# Finding the biaxial strain in the (110) plane at which TiO2 (I4_1/amd) reaches a given density

In this exercise we look for the biaxial strain in the (110) plane at which TiO2 (I4_1/amd) has a density of 3.969 g/cm³, within 0.006 g/cm³. The calculations are done with PBEsol in VASP. Runs are available only at -3, -2, -1 and 0 %, and no intermediate settings may be used.

A first calculation at 0 % yields 3.896 g/cm³. At this stage the value is too low. It is known that stretching a crystal usually lowers its density, and so the setting −1 % should bring the value closer to the target. The run gives 3.932 g/cm³.

A straight line through the last two runs reaches the target at about −2.0 %. The nearest available setting is −2 %, and it gives 3.970 g/cm³. This falls within the tolerance, and with it the search ends after three runs in all.